### Which of the crystals of two elements has the wanted band gap

Among 15 crystals of two elements, one with a band gap of 1.4 eV, within 0.1 eV, is sought. Calculations with PBEsol+D3 in SIESTA are run one candidate at a time. Before these calculations, the structures had been relaxed with PBE+D3(BJ). The following table lists the candidates with their mean atomic mass, known beforehand.

| candidate | structure | mean atomic mass (u) |
|---|---|---|
| As2Te3 | C2/m | 107 |
| As2Se3 | C2/m | 77 |
| GaTe | P-6m2 | 99 |
| As2S3 | C2/m | 49 |
| In2Te5 | Cmc2_1 | 124 |
| Sb2S3 | C2/m | 68 |
| Bi2S3 | C2/m | 103 |
| InSe | P-6m2 | 97 |
| Bi4Se3 | R-3m | 153 |
| GaSe | P6_3/mmc | 74 |
| Sb2Se3 | Pnma | 96 |
| Se8S | P1 | 74 |
| Se5S4 | P1 | 58 |
| Se2S7 | P1 | 42 |
| GaS | P6_3/mmc | 51 |

We choose candidates using a trend in earlier results for crystals of two elements. In these, the band gap is mostly smaller when the mean atomic mass is higher.

First, GaTe is calculated. The result is 0.3 eV.

This is too low, so the next candidate has a lower mean atomic mass: Se2S7, with 42 u. It gives 1.4 eV.

This matches the target of 1.4 eV. The search stops with this crystal.